The question addressed here was at which biaxial strain in the (0001) plane the mean nearest-neighbour distance of ZrMoCS (P-6m2) would equal 2.331 Å to within 0.001 Å. It was answered with PET-MAD-S 1.6 calculations in UPET 0.3.1. The grid of settings comprised -0.5, 0, +0.5 and +1 % only.

The search began at +0.5 %, where the value was 2.342 Å.

The run so far had given a value that was too high. The next setting, −0.5 %, was taken on the side indicated because stretching a crystal usually moves its atoms apart. It yielded 2.331 Å. With this result inside the tolerance, the search ended.